**The biaxial strain in the (001) plane at which Ga2AsP (P-4m2) attains a given minimum direct gap**

To determine the biaxial strain in the (001) plane at which Ga2AsP (P-4m2) attains a minimum direct gap of 1.444 eV, within 0.020 eV, a series of r2SCAN+rVV10 calculations was carried out in VASP. Calculations are available only at -2, -1, 0, +1 and +2 %, so the search is confined to these settings.

Starting at 0 %, the calculation gives 1.563 eV.
The result lies above the target. To find out which way to go, a further run at -1 % was performed, which gives 1.609 eV.
From the last two runs, a linear estimate puts the target at roughly +2.6 %. The closest setting that can be used is +2 %, where the value is 1.283 eV.
As the target lies between the results for 0 % and +2 %, the intermediate setting +1 % was calculated, with the result 1.436 eV.
This is close enough to the target of 1.444 eV, and the search ended after four runs.